## Search for a target formation energy among crystals that contain lanthanum

The search seeks, among 12 crystals that contain lanthanum, one with a formation energy of -1.881 eV/atom to within 0.080 eV/atom, calculating each candidate in turn with SevenNet-l3i5 in SevenNet.

The table lists the volume per atom of each candidate as obtained in earlier calculations.

<table>
<tr><th>candidate</th><th>structure</th><th>volume per atom (Å³)</th></tr>
<tr><td>LaMgScO4</td><td>I4mm</td><td>12.606</td></tr>
<tr><td>LaInCu2O4</td><td>C2/m</td><td>16.230</td></tr>
<tr><td>LaNbSiGeO8</td><td>I-4m2</td><td>12.559</td></tr>
<tr><td>La2ScInO6</td><td>C2/m</td><td>14.077</td></tr>
<tr><td>BaLiLaTeO6</td><td>F-43m</td><td>13.241</td></tr>
<tr><td>La2MgO4</td><td>I4/mmm</td><td>13.814</td></tr>
<tr><td>RbLaHf2O6</td><td>P4/mmm</td><td>14.198</td></tr>
<tr><td>La4B2N5</td><td>C2/m</td><td>15.031</td></tr>
<tr><td>La3Pd2</td><td>R-3</td><td>28.322</td></tr>
<tr><td>SrLaCuBO5</td><td>P4bm</td><td>12.770</td></tr>
<tr><td>La4Se3N2</td><td>Pnnm</td><td>26.333</td></tr>
<tr><td>LaYScAlO6</td><td>R3</td><td>12.087</td></tr>
</table>

The choice is guided by earlier results for crystals that contain lanthanum, in which the formation energy is mostly higher where the volume per atom is larger.

1. Calculation begins with La2ScInO6, whose formation energy is -3.004 eV/atom.
2. Too low, so the search turns to a larger volume per atom, choosing La4Se3N2 (26.333 Å³), which gives -1.885 eV/atom.

It is thus the crystal sought, found after two runs.